For Li8PtO6 (R-3), the pressure is sought at which the minimum direct gap comes to 2.373 eV, with a tolerance of 0.010 eV. Each run uses LDA as implemented in Quantum ESPRESSO 7.5. The calculations used structures previously relaxed with PBEsol. The available runs are restricted to the settings 0, 2.5, 5 and 10 GPa.

Starting at 2.5 GPa, the calculation returns 2.227 eV. The value is too low, but one run alone does not indicate the direction of change, so a second run follows at 0 GPa, giving 2.169 eV. A straight line through the last two runs reaches the target at about 8.8 GPa. The nearest available setting is 10 GPa, which gives 2.380 eV. This meets the target within the tolerance, and the search is concluded.